At which biaxial strain in the (0001) plane does the density of CuScO2 (P6_3/mmc) come to 4.59 g/cm³, within 0.01 g/cm³? To answer this, rigid-ion Morse calculations are run in LAMMPS at several settings. Calculations are possible at -3, -2, -1 and 0 %. Settings in between these values are not covered.

Starting at −2 %, the calculation returns 4.74 g/cm³.

Because stretching a crystal usually lowers its density, and the value so far is too high, the workflow moves to −1 %. This run gives 4.66 g/cm³.

A straight line through the last two runs reaches the target at about −0.1 %. The nearest available setting is 0 %, which gives 4.58 g/cm³.

The search is complete after three runs, because this value is within the tolerance.

Here is the complete set of runs from this workflow, arranged by the order of execution.

| strain (%) | density (g/cm³) |
|---|---|
| −2 | 4.74 |
| −1 | 4.66 |
| 0 | 4.58 |